The question is at which biaxial strain in the (001) plane the in-plane stress of BaPd2SbP (P4mm) reaches 2.292 GPa, to within 0.200 GPa. We answer it by calculation with PBE in VASP. We should keep in mind that runs can only be made at the following settings: -2, -1, +1 and +2 %.

A first run at +1 % yields 1.134 GPa.

The value so far is too low. Since more stretching needs more tensile stress, the next setting should lie on the side this indicates, and so we take +2 %, which gives 2.246 GPa. That meets the tolerance, and we can stop after two runs.